I want the share of K replaced by Cs at which KBr (rock salt) has a lattice parameter a of 6.769 Å, to within 0.030 Å. To find it, I run PBEsol calculations in VASP. For the calculations, I am limited to 0, 25, 50, 75 and 100 %.

A first run at 75 % yields 7.085 Å. The value is above the target. To learn which direction lowers it, I run a second point at 25 % and get 6.779 Å. That is close enough to the target of 6.769 Å, and I stop.